## Worked exercise: searching crystals of space group C2/m for a given Debye temperature

The task is to find, among 10 crystals of space group C2/m, a crystal with a Debye temperature of 309 K, within 20 K. The Debye temperature is computed for one candidate after another, using PET-OMat-S in UPET. Earlier calculations give the volume per atom of each candidate. The table below lists these values.

```
candidate   volume per atom (Å³)
Sc4AlN5                    10.97
FeReB8                      7.89
Ni2Cu5                     11.43
TiTaAl6                    15.92
Ta6C5                      12.13
W3MoSi6Ge2                 14.07
TiW4                       16.10
Ru3OsSb8                   21.89
TiTaWC3                    10.63
Ca2VPtO6                   11.46
```

Earlier results give us a guide for crystals of space group C2/m. In them, the volume per atom and the Debye temperature mostly move in opposite directions. So a larger volume per atom points to a lower Debye temperature. The search begins with FeReB8, which gives 862 K. We are above the target. We therefore move to a larger volume per atom. The candidate Ru3OsSb8 has 21.89 Å³ and gives 327 K. The tolerance is met. We have found the crystal after two runs.